The target is a mean nearest-neighbour distance of 2.5483 Å for InP (zinc blende), within 0.0100 Å. The setting to vary is share of In replaced by Ga. Each run uses PET-MAD-S 1.6+D3(BJ) in UPET. The settings at which a calculation may be performed are restricted to 0, 25, 50, 75 and 100 %.

The search begins at 25 %. There the value is 2.4399 Å. Too low so far. One point cannot show the trend. The next run is at 75 %, and it gives 2.3831 Å. The last step went the wrong way. So the next run is on the other side, at 0 %. It gives 2.5443 Å. The target is 2.5483 Å, and this is within the tolerance. We stop here.

The table shows each run in turn. The first row is the first run made.

| share replaced (%) | mean nearest-neighbour distance (Å) |
|---|---|
| 25 | 2.4399 |
| 75 | 2.3831 |
| 0 | 2.5443 |